The aim was to find the strain along [0001] under uniaxial stress at which the effective hole mass of AlGaIn2O6 (R3) came to 1.74 mₑ, within 0.01 mₑ. The runs used PBEsol in Quantum ESPRESSO 7.5. Only a fixed set of settings was available for the simulations: -1, 0, +1 and +2 %.

The initial run was made at +2 % and gave 1.59 mₑ. Since the first run, at one end of the settings, had landed too low, the remaining candidates all lay on one side of it. The calculation at 0 % followed and returned 1.69 mₑ.

Drawing a straight line through the two latest results suggested about -1.0 %. The nearest setting, -1 %, gave 1.74 mₑ. The value was within the tolerance of the target, which ended the search after three runs.

All of these runs are collected in the following table, in the order they were carried out.

```
strain (%)  hole mass (mₑ)
2                     1.59
0                     1.69
-1                    1.74
```